**Finding the share of Mo replaced by W that gives MoTeSe (R3m) a chosen band gap**

The question is which share of Mo replaced by W brings the band gap of MoTeSe (R3m) to 0.810 eV, within 0.009 eV. Runs with r2SCAN+D3(BJ) in VASP are used to find it. Each calculation must use one of the settings 0, 33.3, 66.7 and 100 %. Settings outside this list are not available.

The first run, at 33.3 %, gives 0.881 eV. Since the value is too high and one run gives no direction, the next run is at 0 %. It yields 0.809 eV.

With this result, the target of 0.810 eV is met within the tolerance. The search is complete. An interpolation between the runs places the exact value of 0.810 eV at about 0.5 %.